At which strain along [1-100] under uniaxial stress does the mean nearest-neighbour distance of Si5SnC6 (R3) reach 1.909 Å, to within 0.001 Å? Calculations with PBE in GPAW answer the question. The available runs cover -2.25, -1.5, -0.75 and 0 % and nothing in between.

Starting from 0 %, the calculation gives 1.918 Å. It is known that stretching a crystal usually moves its atoms apart. With the current value too high, the search moves to -0.75 % and obtains 1.913 Å. A straight line through the last two runs reaches the target at about -1.35 %. The nearest available setting is -1.5 %, which gives 1.909 Å. This lies close enough to the target to end the search.